**Finding the strain along [001] under uniaxial stress at which Ta3NbC4 (Pmm2) reaches a target density**

Which strain along [001] under uniaxial stress gives Ta3NbC4 (Pmm2) a density of 12.136 g/cm³, allowing 0.005 g/cm³? The answer comes from calculations with PBE, run in VASP 6.6.1. Runs can only be done at 0, +0.5, +1 and +1.5 %. Nothing in between is available.

The first run, at 0 %, gives 12.204 g/cm³. So far the result is too high. It is known that stretching a crystal usually lowers its density. This points to +1 % as the next setting, and it gives 12.134 g/cm³. That is close enough to the target of 12.136 g/cm³, so the search stops here after two runs.